### Determination of the share of Sc replaced by Ga at which ScN (zinc blende) attains a target volume per atom

The share of Sc replaced by Ga at which the volume per atom of ScN (zinc blende) reaches 12.47 Å³, within 0.20 Å³, was sought by calculations at the r2SCAN level with VASP. No runs can be carried out except at 0, 25, 62.5, 75 and 100 %.

The starting point was 25 %, for which 13.77 Å³ was found. With the value above the target and only one run available, a second point was required. At 75 %, 12.19 Å³ was obtained. Drawing a straight line through the last two points yields about 66 % for the target. The next run was therefore performed at 62.5 %, giving 12.60 Å³. The target of 12.47 Å³ is thus met within the tolerance, and the search is ended after three runs.